A wanted surface energy among films with (11-20) faces: search notes

Question: which of the 8 films with (11-20) faces has a surface energy of 0.37 J/m², within 0.03 J/m²? I calculate the surface energy with PBE in the unnamed code, one candidate at a time. From earlier calculations I already have the mean nearest-neighbour distance of each candidate:

```
candidate	crystal structure	film	mean nearest-neighbour distance (Å)
MgCdTe2(11-20)	R3m	13.9 Å	2.797
GaInSb2(11-20)	P3m1	9.1 Å	2.722
SiSnC2(11-20)	P6_3mc	8.4 Å	1.921
MgZn3Se2S2(11-20)	P3m1	10.0 Å	2.383
MgS2(11-20)	R-3m	10.0 Å	2.251
NaLaSeO(11-20)	R3m	8.0 Å	2.375
WO3(11-20)	P6/mmm	12.4 Å	1.910
AlAg(11-20)	R-3m	13.3 Å	2.768
```

I go by a trend from earlier results for films with (11-20) faces: the ones with a larger mean nearest-neighbour distance mostly have a lower surface energy. For WO3(11-20), the first candidate, the surface energy is 1.16 J/m². That is above the target. I move to a larger mean nearest-neighbour distance and take NaLaSeO(11-20) (2.375 Å), which gives 0.36 J/m². It matches 0.37 J/m² within the tolerance, so this is the crystal I wanted.